The band gap of 9 crystals that contain potassium is calculated one candidate at a time, with PBEsol+D3 in GPAW, until one reaches 1.972 eV within 0.050 eV. All calculations used structures relaxed earlier with PBE. Each candidate is listed with its known mean atomic mass:

| candidate | structure | mean atomic mass (u) |
|---|---|---|
| K2SnPbBr6 | P4/mmm | 88 |
| K8Se3S | Pm-3m | 48 |
| KLaTe2 | R-3m | 108 |
| K8SeS3 | Pm-3m | 41 |
| K2S | antifluorite | 37 |
| K2Se | antifluorite | 52 |
| KS | P-62m | 36 |
| KBiO2 | R-3m | 70 |
| K4SeS | P4/mmm | 45 |

Within crystals that contain potassium, earlier results show mean atomic mass and band gap mostly moving in opposite directions, a higher mean atomic mass with a smaller band gap. This guides the search.

For K8Se3S, the first candidate, the band gap is 2.036 eV. Too high. Next is a crystal with a higher mean atomic mass: K2Se, at 52 u. It gives 2.005 eV. The result is within the tolerance. This crystal is the one sought, found after two runs.